**Matching a wanted density among crystals of space group Cmmm**

The goal is a crystal with a density of 4.89 g/cm³, within 0.30 g/cm³, from a pool of 16 crystals of space group Cmmm. Calculations with CHGNet 0.3.0, run in the chgnet package, check the candidates one by one. What is known in advance is the mean atomic mass of each candidate, given in the following table.

```
candidate  mean atomic mass (u)
Co3NiSi8                  38.35
TiTa                     114.41
HfSnO4                    60.20
TiRuO4                    35.49
VInO4                     38.29
NbMo                      94.43
NbVO4                     34.64
TaVO4                     49.31
LiTa2AgO6                 57.27
AlW                      105.41
TiTaO4                    48.80
TiW                      115.85
NbAlSe2O2                 51.64
AgIr                     150.05
TiMo                      71.91
SrCd2O3                   60.07
```

Within crystals of space group Cmmm, earlier results link a higher mean atomic mass to a higher density in most cases. That link steers the choice.

The search starts with TaVO4, whose density turns out to be 7.09 g/cm³. The result is too high. Aiming lower, we pick a candidate with a lower mean atomic mass, namely TiRuO4 with 35.49 u, and obtain 5.37 g/cm³. The result lies above the target. We move to a crystal with a lower mean atomic mass, NbVO4 (34.64 u), and get 4.97 g/cm³. This crystal meets the target, and the search stops here.